**Target mean nearest-neighbour distance of Co3Ru2Si10 (R-3m): scan over pressure**

We searched for the pressure that brought the mean nearest-neighbour distance of Co3Ru2Si10 (R-3m) to 2.2727 Å, within 0.0020 Å, using r2SCAN calculations in VASP 6.6.1. The available settings were 0, 2.5, 5 and 10 GPa, and no runs were made at other values.

At 2.5 GPa, the first calculation gave 2.2820 Å.

The value at that point was too high. Since pressure usually brings the atoms closer together, the next run used 5 GPa, which gave 2.2733 Å. With this result inside the tolerance, the search was complete after two runs.